The question is which of these 11 antimony-doped crystals has a substitution energy of 2.23 eV, within 0.10 eV. The substitution energy is calculated with PBE in the unnamed code, one candidate at a time. Earlier calculations give the distance to the site's neighbours for every candidate, listed below.

```
candidate   crystal structure                                                               defect  mean distance to neighbours (Å)
Zn3CdSeS3                  Cm  Sb-doped, +1.6% biaxial strain in the (001) plane, cell of 32 atoms                           2.6182
WMoSe4                      –                                    Sb-doped, sheet, cell of 36 atoms                           2.7360
HfSiO4               I4_1/amd                                           Sb-doped, cell of 48 atoms                           1.9587
Si7Sn                      R3                                           Sb-doped, cell of 32 atoms                           2.6441
Zn6SeS5                    Cm                                           Sb-doped, cell of 24 atoms                           2.5692
CdSnTe3                   R3m                                           Sb-doped, cell of 35 atoms                           3.1223
InBTeF4                 F-43m                                           Sb-doped, cell of 28 atoms                           3.1820
AlGaCu2Se4                I-4                                           Sb-doped, cell of 32 atoms                           2.5705
Li3Ag3Sn2                Pmm2                                           Sb-doped, cell of 32 atoms                           2.9751
Cd2Hg2SeS3                R3m                                           Sb-doped, cell of 32 atoms                           2.7185
Ta2SiGe                  Imm2                                           Sb-doped, cell of 32 atoms                           2.9623
```

The choice follows a trend seen in earlier results for antimony-doped crystals: those with a larger distance to the site's neighbours mostly have a lower substitution energy.

The first candidate is Sb-doped Li3Ag3Sn2, with a substitution energy of -0.18 eV. The last result lies below the target. Going to a smaller distance to the site's neighbours, the choice is Sb-doped Zn3CdSeS3 with 2.6182 Å, giving 2.29 eV. The value is acceptably close to 2.23 eV, which makes this crystal the answer.